The volume per atom of ScGaN2 (P3m1) is to be brought to 12.95 Å³, within 0.03 Å³, by a suitable choice of biaxial strain in the (11-20) plane. The calculations use PBE in VASP 6.6.1. For this question the available settings are -2, -1, 0, +1 and +2 %. No other values can be computed.

The result of the first run, at +1 %, is 13.38 Å³. Here the value is too high, and stretching a crystal usually gives it more volume. This points to -1 % as the next setting, which yields 13.08 Å³. A straight line through the last two runs reaches the target at about -1.9 %. The nearest available setting is -2 %, which gives 12.95 Å³. Since this falls within the tolerance, the search is complete after three runs.